For ZrHfNbN3 (Imm2), find the strain along [100] under uniaxial stress at which the density comes to 9.67 g/cm³ within 0.01 g/cm³. Each run is a calculation with PBE in CP2K 2026.2. Runs can be done only at -2, -1, 0, +1 and +2 %.

The first run, at +2 %, gives 9.59 g/cm³. Here the value is too low. It is known that stretching a crystal usually lowers its density, so +1 % is chosen next. The run gives 9.63 g/cm³. Next comes 0 %, the available setting nearest to 0.0 %, where a straight line through the last two runs reaches the target. It gives 9.67 g/cm³. Result: 0 %, where the value is 9.67 g/cm³. It took three runs to get there.